Calculations with PET-OMat-S in UPET are used to find the biaxial strain in the (0001) plane that gives Cd3TeSeS (P3m1) a maximum zone-centre phonon frequency without LO shift of 255.8 cm⁻¹, with a tolerance of 0.9 cm⁻¹. Runs are available at -1.5, 0, +1.5 and +3 % and at no intermediate or further settings.

The first run, at 0 %, gives 253.1 cm⁻¹. Because the value is too low and one point does not give the direction, the next run is at −1.5 %. The result is 257.6 cm⁻¹. The search ends without a setting that fits. Between −1.5 % and 0 %, two neighbouring settings, the result passes 255.8 cm⁻¹, yet neither is close enough. The best is −1.5 % at 257.6 cm⁻¹. Interpolating linearly gives about −0.9 % for the target.